# Matching a wanted Debye temperature within crystals that contain zinc

The task is to find which of 10 crystals that contain zinc reaches a Debye temperature of 367.29 K ±10.00 K. Candidates are run one by one with MACE-MPA-0 in MACE.

Previous calculations provide the mean nearest-neighbour distance for each candidate, listed below.

```
candidate,mean nearest-neighbour distance (Å)
TiZn2GeO6 (R3),1.923
Zn2GaIn3O8 (R-3m),2.070
MgZn2O3 (P3m1),1.997
Mg2ZnCdS4 (Pm),2.427
Sc2ZnGeO6 (P-6m2),1.947
MgZnCdTeSe2 (Cmc2_1),2.597
Zn4Hg4Se3S5 (Cm),2.441
LaZn (CsCl type),3.259
Zn3Al2SnO8 (Cm),1.947
Zn2Pb3SeS4 (R3m),2.549
```

For crystals that contain zinc, previous calculations show mean nearest-neighbour distance and Debye temperature mostly moving in opposite directions: a larger mean nearest-neighbour distance, a lower Debye temperature. The choice follows from that.

1. First up: TiZn2GeO6, giving 587.63 K.
2. Above the target. A larger mean nearest-neighbour distance is tried with MgZnCdTeSe2 (2.597 Å), which gives 212.78 K.
3. A linear estimate from the last two points gives a mean nearest-neighbour distance of about 2.319 Å. Mg2ZnCdS4 (2.427 Å) is nearest and gives 294.31 K.
4. As the value fell short of the target, Zn2GaIn3O8, whose mean nearest-neighbour distance is smaller at 2.070 Å, was calculated next and gave 437.06 K.

Result: nothing found. To reach 367.29 K, the crystal would need a mean nearest-neighbour distance in the range 2.070 Å to 2.427 Å, judging by the runs so far and the search rule. None of the candidates not yet tried lies there. The closest was Zn2GaIn3O8, with 437.06 K.